The task is to find out at which share of Al replaced by B the density of AlP (zinc blende) equals 2.627 g/cm³, within 0.030 g/cm³, using calculations with PBEsol in the unnamed code. For this question, the runs are limited to 0, 25, 50, 75 and 100 %. Other settings cannot be computed here.

Our first run is at 75 %. It gives 2.782 g/cm³.

This value is above the target. With only one run, we cannot yet tell which direction helps, so we try 50 % next and get 2.638 g/cm³.

We have hit the target of 2.627 g/cm³ closely enough, so no more runs are needed. In total the search took two runs.